Calculations with MACE-MPA-0+D3(BJ), performed in MACE, are used to locate the strain along [001] under uniaxial stress at which LuScTa2O8 (P2) has a density of 8.223 g/cm³, within 0.005 g/cm³. Within this study, a crystal can be computed at -3, -2, -1 and 0 % only.

A first calculation at 0 % yields 8.126 g/cm³.
It is well established that stretching a crystal usually lowers its density. As the current result was too low, the setting -2 % was the sensible next choice, and it returned 8.190 g/cm³.
A linear estimate from the two most recent results points to roughly -3.0 %. The closest setting that can be used is -3 %, and it yields 8.220 g/cm³.
This satisfies the requirement. The setting -3 % gives 8.220 g/cm³, close enough to 8.223 g/cm³, after three runs.